## Crystals that contain lead: selection by formation energy

Objective: a formation energy of -2.500 eV/atom ± 0.100 eV/atom among 10 crystals that contain lead. Method: PBE in CP2K 2026.2, one candidate per run.

The table below gives the mean atomic mass of every candidate, known in advance.

| candidate | mean atomic mass (u) |
|---|---|
| Pb3Se2S (P-3m1) | 135.27 |
| HfTi2PbO6 (R32) | 57.74 |
| SnPbSeS (Pmm2) | 109.24 |
| PbSb2O6 (P-31m) | 60.75 |
| ScTaPb2O6 (Fm-3m) | 73.63 |
| SnPb4Te4Se (R3m) | 153.69 |
| Zr4Hf3Pb (Pmm2) | 138.45 |
| Ti2GePbO6 (I4mm) | 47.16 |
| Pb2TeSe (P2/m) | 155.24 |
| ZrAl2Pb (Pmm2) | 88.10 |

The choice of candidates follows a trend seen earlier for crystals that contain lead. Where the mean atomic mass is higher, the formation energy is mostly higher as well.

First candidate: Pb2TeSe. Calculated formation energy: -0.478 eV/atom.

Too high. Moving to a lower mean atomic mass, ScTaPb2O6 (73.63 u) is calculated and yields -2.405 eV/atom.

The value agrees with -2.500 eV/atom within tolerance, which identifies this crystal as the one being searched for.